**Target volume per atom of SrScB4C4 (P4/m) and the corresponding strain along [110] under uniaxial stress**

A volume per atom of 10.221 Å³, within 0.008 Å³, was sought for SrScB4C4 (P4/m) by varying the strain along [110] under uniaxial stress. All runs were performed with PBEsol in VASP. Calculations can be performed only at the following settings: -3, -2, -1 and 0 %.

The first run, at −2 %, gave 10.110 Å³. Because stretching a crystal usually gives it more volume, a value that is too low indicates on which side the next setting should lie. Accordingly, −1 % was tried, with a result of 10.164 Å³. By a linear estimate, the target is reached at about +0.1 %. The run at the nearest setting, 0 %, yielded 10.219 Å³. As this falls within the tolerance, no further settings were examined.

The calculations described above are collected in the table that follows, in the order in which they were made.

| strain (%) | volume per atom (Å³) |
|---|---|
| −2 | 10.110 |
| −1 | 10.164 |
| 0 | 10.219 |